Among 11 crystals of three elements, we look for a maximum zone-centre phonon frequency without LO shift of 171.5 cm⁻¹, allowing 20.0 cm⁻¹. Candidates are calculated one after another with PET-OMAD-S in UPET. Earlier calculations provide the following bulk moduli for the candidates.

| candidate | bulk modulus (GPa) |
|---|---|
| Hg5TeSe4 (I-4m2) | 47.3 |
| ZrHf3Mo8 (R3m) | 181.4 |
| Sc5GaP6 (P4/mmm) | 95.1 |
| TaVSe5 (P-1) | 57.5 |
| NaAgTe (P4/nmm) | 29.7 |
| ZnB12C2 (R-3m) | 198.0 |
| HfTa3Si8 (Amm2) | 157.1 |
| CuAg2Sn (P2_1/m) | 100.1 |
| Li2InAu (F-43m) | 60.8 |
| Zr3Ta2C5 (R-3m) | 248.2 |
| Mg5Te3Se2 (C2/m) | 54.1 |

Since earlier results for crystals of three elements mostly pair a higher bulk modulus with a higher maximum zone-centre phonon frequency without LO shift, we choose candidates accordingly.

1. Our first calculation, for Sc5GaP6, yields 323.6 cm⁻¹.
2. The result is above the target. Next is Mg5Te3Se2, with a lower bulk modulus of 54.1 GPa, giving 223.2 cm⁻¹.
3. Fitting a straight line to the last two results gives a bulk modulus near 33.0 GPa. Running NaAgTe, at 29.7 GPa, yields 145.1 cm⁻¹.
4. Drawing a straight line through the latest two results gives a bulk modulus of about 37.9 GPa. We calculate Hg5TeSe4 (47.3 GPa) and obtain 162.1 cm⁻¹.

This is the crystal we were after, which completes the search.